### Crystals of space group C222 screened by minimum direct gap

Here 12 crystals of space group C222 are searched for a minimum direct gap of 4.280 eV, within 0.200 eV. PBEsol runs in Quantum ESPRESSO 7.5 take them one after another. For each candidate, earlier calculations have already given the mean nearest-neighbour distance:

| candidate | mean nearest-neighbour distance (Å) |
|---|---|
| ZrSi2O6 | 1.655 |
| Zr3HfO8 | 2.061 |
| Sc4Cu2AsPSe4 | 2.480 |
| Zr2HfTiO8 | 2.002 |
| ZnBe2H6 | 1.447 |
| ZrHf2TiO8 | 2.004 |
| Zr2TiGeO8 | 1.945 |
| ZnBe2Br6 | 2.208 |
| In6AsP5 | 2.551 |
| AlGa5P6 | 2.356 |
| Si2SnO6 | 1.651 |
| Si2GeO6 | 1.627 |

Earlier results for crystals of space group C222 show that a larger mean nearest-neighbour distance mostly goes with a smaller minimum direct gap. This guides the choice.

The first candidate is ZrHf2TiO8. Its minimum direct gap comes out as 3.010 eV.

Too low. A crystal with a smaller mean nearest-neighbour distance comes next: ZrSi2O6, at 1.655 Å. It gives 5.332 eV.

Joining the last two results by a straight line points to a mean nearest-neighbour distance of roughly 1.813 Å. Zr2TiGeO8 lies nearest with 1.945 Å and yields 3.025 eV.

No match was found. Given the rule that guided the search and the values found so far, the mean nearest-neighbour distance of the wanted crystal should fall between 1.655 Å and 1.945 Å. Every untried candidate lies outside that range. The nearest value came from ZrSi2O6, at 5.332 eV.